Target mean nearest-neighbour distance of Fe2Ni (I4/mmm): search over pressure

Runs with PBE in VASP 6.6.1 determine at which pressure the mean nearest-neighbour distance of Fe2Ni (I4/mmm) comes to 2.4788 Å, within 0.0010 Å. No settings other than 0, 1.5, 3 and 4.5 GPa are available for runs.

The first run, at 0 GPa, gives 2.4873 Å. The current value is too high. It is known that pressure usually brings the atoms closer together. The next setting is therefore 3 GPa, giving 2.4704 Å. A linear estimate through the last two results gives about 1.5 GPa. Nearest available is 1.5 GPa: 2.4785 Å. That is close enough to the target, so the search stops here.

For reference, the complete sequence of runs is tabulated below.

```
pressure (GPa)  mean nearest-neighbour distance (Å)
0                                            2.4873
3                                            2.4704
1.5                                          2.4785
```